Calculations with MACE-MPA-0 in MACE were used to locate the biaxial strain in the (10-10) plane at which the mean nearest-neighbour distance of Zn4CdS5 (R3m) came to 2.3459 Å, within 0.0030 Å. Only the settings -2.4, -1.2, 0, +1.2 and +2.4 % were available for the calculations.

The starting point was +1.2 %, with a result of 2.3870 Å. The value obtained so far was too high. Since stretching a crystal usually moves its atoms apart, the search moved to −1.2 %, which gave 2.3586 Å. A linear estimate from the last two runs placed the target near −2.3 %. The run at −2.4 %, the closest available setting, yielded 2.3462 Å. The result was accordingly accepted as matching the target of 2.3459 Å, and the search was stopped.